## A search by ionisation energy among films that contain fluorine

We search 12 films that contain fluorine for an ionisation energy of 5.746 eV, within 0.100 eV. The calculations use PBEsol in SIESTA. One candidate is done at a time. Earlier calculations give the mean nearest-neighbour distance of each candidate:

```
candidate	crystal structure	film	mean nearest-neighbour distance (Å)
MgF2(100)	rutile	6.9 Å	1.9624
CsNaF2(11-20)	R-3m	9.5 Å	2.4161
BaSrF4(11-20)	R-3m	6.5 Å	2.4760
Si4F(111)	–	13 Å, H-capped, F at the surface	2.0716
PbF2(001)	P4_12_12	12.1 Å	2.3722
KF(001)	rock salt	16.3 Å	2.6269
CdF2(110)	fluorite	9.7 Å	2.2978
NaF(001)	rock salt	9.3 Å	2.3166
CsSO2F(010)	Pnma	9.5 Å	1.8647
MgZnF4(100)	P-42_1m	9.5 Å	1.9803
Cs2PtBr4F2(110)	–	8 Å, F at the surface	2.4685
CaHfO2F2(11-20)	R3m	7.4 Å	2.0731
```

Among films that contain fluorine, earlier results link the two properties. When the mean nearest-neighbour distance is larger, the ionisation energy is mostly lower. The choice follows this. The search begins with Si4F(111), whose ionisation energy is 6.494 eV. The result is above the target. So the next pick is CdF2(110), with a larger mean nearest-neighbour distance of 2.2978 Å. It gives 7.210 eV. CdF2(110) breaks the rule of thumb. Its result lies further from the target. Other factors besides the mean nearest-neighbour distance matter. The search continues. Since the result is too high, the next candidate has a larger mean nearest-neighbour distance. This is BaSrF4(11-20), with 2.4760 Å. Its result: 5.740 eV. That is close enough to 5.746 eV. This crystal is the answer.